**Which of the crystals that contain cadmium has the wanted band gap?**

Using HSE06 in VASP, we search 12 crystals that contain cadmium for one with a band gap of 1.6 eV, allowing a deviation of 0.1 eV. Candidates are calculated one at a time. For each candidate we already have the formation energy from previous calculations:

| candidate | formation energy (eV/atom) |
|---|---|
| MgCd2Te3 (P3m1) | -0.73 |
| CdSiN2 (Pna2_1) | -0.65 |
| CdGeAs2 (I-42d) | -0.16 |
| MgCdGe (half-Heusler) | -0.12 |
| GaCd2AuS4 (I-42m) | -0.59 |
| ZnCdTe2 (Pmc2_1) | -0.59 |
| Cd3SnO (Pm-3m) | -0.12 |
| ZnAlCdAgS4 (I-4) | -0.87 |
| CdAgAuSiSe4 (I-4) | -0.40 |
| Cd4Te2SeS (Cm) | -0.64 |
| Cd4TeSeS2 (I-4) | -0.69 |
| Ga2CdSnAs4 (I-42m) | -0.32 |

In earlier results for crystals that contain cadmium, the formation energy and the band gap mostly move in opposite directions, so a higher formation energy points to a smaller band gap. This guides the choice. We begin with GaCd2AuS4. Its band gap comes out as 1.4 eV. Too low. The next choice is Cd4Te2SeS, with a lower formation energy of -0.64 eV/atom, and it yields 1.3 eV. The result for Cd4Te2SeS went the wrong way, despite the rule of thumb. The formation energy alone does not settle the question, so we keep searching. Since the result is below the target, we look for a lower formation energy. MgCd2Te3, at -0.73 eV/atom, gives 1.9 eV. From a linear estimate, a formation energy of about -0.69 eV/atom should hit the target. Of the remaining crystals, Cd4TeSeS2 is closest at -0.69 eV/atom, and its result is 1.7 eV. The search ends here, as this crystal matches what we were looking for.